# Tuning the in-plane stress of AlNi (CsCl type) by biaxial strain in the (001) plane

My aim in this section is to find the biaxial strain in the (001) plane at which AlNi (CsCl type) attains an in-plane stress of −0.8 GPa, to within 0.2 GPa. The calculations were done with MACE-MPA-0, using MACE 0.3.16. Calculations are available only at the following settings: -1, -0.5, +0.5 and +1 %.

The run at +0.5 %, with which I began, gives 0.8 GPa. The search has so far produced a value that is too high. As more stretching needs more tensile stress, the setting to try next is −1 %. Its result is −1.4 GPa. From the last two runs, a linear estimate puts the target at roughly −0.59 %. At −0.5 %, the nearest available setting, the result is −0.8 GPa. This lies within the tolerance of the target, so I end the search here, after three runs.